Searching among crystals of space group R3m that contain carbon for a target mean nearest-neighbour distance

Which of these 11 crystals of space group R3m that contain carbon has a mean nearest-neighbour distance of 1.969 Å, within 0.009 Å? We calculate the mean nearest-neighbour distance with r2SCAN in the unnamed plane-wave code, one candidate at a time. Here are the candidates together with their known mean atomic mass.

| candidate | mean atomic mass (u) |
|---|---|
| TiZnCS | 39.3 |
| TaNb3C3 | 70.8 |
| VMoC2 | 42.7 |
| TiVC | 36.9 |
| Cu4Se3C4SN4 | 39.2 |
| Si3C | 24.1 |
| Hf6NbC4N3 | 89.6 |
| TiWC | 81.2 |
| Ta2Si3Ge3C2 | 68.8 |
| TiNbCN | 41.7 |
| TiVCN | 31.2 |

Earlier results for crystals of space group R3m that contain carbon suggest a trend: a higher mean atomic mass usually comes with a larger mean nearest-neighbour distance. The choice of candidates follows this trend. The first candidate is Cu4Se3C4SN4, and its mean nearest-neighbour distance comes out as 1.498 Å. Too low. We therefore choose Hf6NbC4N3, with a higher mean atomic mass of 89.6 u, and obtain 2.263 Å. From the last two results, a straight line suggests a mean atomic mass of roughly 70.2 u. Among the candidates still open, TaNb3C3 is closest with 70.8 u. It gives 2.197 Å. The result is above the target, so the next candidate should have a lower mean atomic mass. We take VMoC2, whose mean atomic mass is 42.7 u, and get 1.967 Å. This result agrees with 1.969 Å within the tolerance, and the search ends with this crystal after four runs.